I search 16 crystals that contain cobalt for a shear modulus of 49 GPa, allowing 3 GPa. One candidate at a time, I compute the shear modulus with PET-OMat-S in UPET 0.3.1.

From earlier calculations, the candidates have the following volumes per atom.

```
candidate           volume per atom (Å³)
TiNbAl2Co4 (P-4m2)                12.929
Mg4CdCoO6 (P-3m1)                 10.329
Co2Ni2SiGe3 (P1)                  13.066
CoPd4PtGe3 (Pm)                   14.934
Co3Pt (Cu3Au type)                12.171
GaTlCo4Re2 (R-3m)                 13.725
Co2Rh (CdI2 type)                 12.198
NbCo3 (Cu3Au type)                12.102
Ga2CoCu (Heusler)                 12.795
Co2Cu2SbAs (P4mm)                 14.439
FeCoSiGe (P2_1)                   11.733
CrCoSi (P6_3/mmc)                 11.377
CoPdSe2 (R-3m)                    18.587
Mn2CoCuSn2 (P-6m2)                15.421
Co4SiGe3 (R3)                     12.072
Al2Co (CdI2 type)                 13.650
```

In earlier results for crystals that contain cobalt, the shear modulus is mostly lower when the volume per atom is larger. This tells me which candidate to try.

My first choice is Co2Ni2SiGe3, which gives 64 GPa. The result is above the target. Next I try GaTlCo4Re2, whose volume per atom is larger (13.725 Å³), and obtain 48 GPa. This crystal meets the requirement, and the search ends.